We search 11 sheets that contain cadmium for one with an ionisation energy of 5.4 eV, allowing 0.2 eV either way. Each candidate is calculated on its own, with HSE06 in VASP. A different method, PBEsol, was used earlier to relax the crystal structures.

From earlier calculations we already know the band gap of each candidate. Here they are:

```
candidate  band gap (eV)
CdGeBr6             2.72
CdF2                5.99
CdGeI4              2.81
ZnCdF4              6.31
CdSnP2S6            2.59
CdSnSb2S6           1.62
CdNi2Br6            3.52
CdSnAs2S6           1.97
CdBr2               4.64
CdSe                1.18
CdH2O2              3.79
```

Here is a helpful pattern from earlier results: among sheets that contain cadmium, the band gap and the ionisation energy mostly rise together. So we let the band gap guide our choice.

For CdBr2, the first one we try, the ionisation energy is 8.0 eV. Since the result is too high, the next candidate should have a smaller band gap. We take CdSnAs2S6 (1.97 eV) and get 6.2 eV. We are above the target, which points to a smaller band gap. The next candidate is CdSe, with a band gap of 1.18 eV, and it gives 5.5 eV. So this is the crystal we were looking for, and the search stops here after three runs.